Finding the biaxial strain in the (0001) plane that gives Cd2SeS (R3m) a wanted density

Calculations with PBEsol in GPAW 26.7.0 are used to determine the biaxial strain in the (0001) plane at which the density of Cd2SeS (R3m) comes to 5.427 g/cm³, within a tolerance of 0.009 g/cm³. For this question we are restricted to runs at -3, -2, -1 and 0 %.

Starting at 0 %, we obtain 5.310 g/cm³. The result up to this point is too low. It is known that stretching a crystal usually lowers its density, so the setting has to be shifted accordingly, and with -1 % the calculation gives 5.369 g/cm³.

Drawing a straight line through the two latest results, we expect the target near -2.0 %. We therefore run at -2 %, the closest setting available, and obtain 5.430 g/cm³. That is within the tolerance around the target of 5.427 g/cm³, which brings the search to an end.

The following table brings together all of these runs and keeps them in the order in which they were made.

```
strain (%)  density (g/cm³)
0                     5.310
-1                    5.369
-2                    5.430
```